This section determines the pressure for which TiSi2 (Fddd) attains a volume per atom of 13.69 Å³, to within 0.03 Å³, using PET-MAD-S 1.6 calculations in UPET. Runs can be carried out only at 0, 1.5, 3 and 6 GPa, so the answer has to be found among these settings.

At 6 GPa, the first run gives a value of 13.30 Å³. So far the value is too low. Since pressure lowers the volume per atom, the next setting should lie on the side that corrects this, and 3 GPa was chosen. It gave 13.56 Å³. By a linear estimate from the two most recent runs, the target lies at about 1.5 GPa. The calculation at the nearest available setting, 1.5 GPa, gives 13.70 Å³. This meets the target: at 1.5 GPa the result is 13.70 Å³, close enough to 13.69 Å³. The search took three runs.

The following table gathers the runs described above and gives them in the order in which they were done.

| pressure (GPa) | volume per atom (Å³) |
|---|---|
| 6 | 13.30 |
| 3 | 13.56 |
| 1.5 | 13.70 |